In this part I wanted to find out which of 13 crystals of space group P-4m2 that contain carbon has a formation energy of 0.66 eV/atom, within 0.03 eV/atom. I calculated the formation energy for one candidate at a time with SevenNet-0 in SevenNet. The following table shows the mean nearest-neighbour distance of the candidates, as known from earlier calculations.

```
candidate  mean nearest-neighbour distance (Å)
TiSiC2                                  1.9434
SiSnC2                                  2.0068
MoSiC2                                  1.9271
ScGaCuC2                                2.2147
NbSiC2                                  1.9601
ScGaCdC2                                2.3026
TaSiC2                                  1.9562
ScZnTlC2                                2.2968
CaScGaC2                                2.3643
MgScGaC2                                2.2909
WSiC2                                   1.9219
Si2SnCO8                                1.5394
ScZnGaC2                                2.2309
```

Since earlier results for crystals of space group P-4m2 that contain carbon show that a larger mean nearest-neighbour distance mostly means a higher formation energy, I used the mean nearest-neighbour distance to decide where to look next.

I started with NbSiC2, which gave 0.00 eV/atom. To bring the result up, I went to ScGaCuC2, which has a larger mean nearest-neighbour distance (2.2147 Å). Its result was 0.40 eV/atom. This was too low, so I chose a crystal with a larger mean nearest-neighbour distance next: ScGaCdC2, whose mean nearest-neighbour distance is 2.3026 Å. It gave 0.66 eV/atom. This crystal is the one I was looking for, so the search ended there.